Finding the number of layers that gives MoS2 (P6_3/mmc) a target ionisation energy

This work finds, by LDA calculations with CP2K, the number of layers for which the ionisation energy of MoS2 (P6_3/mmc) equals 5.430 eV to within 0.040 eV. The accessible settings are limited to 1, 2, 3 and 4 layers.

At 3 layers, the initial calculation yields 5.319 eV. This is too low, and one run does not indicate the direction, so a second run at 4 layers follows. It gives 5.279 eV. Since the previous step moved away from the target, the search turns to 2 layers, yielding 5.430 eV. Agreement with the target of 5.430 eV is within the tolerance, which concludes the search after three runs.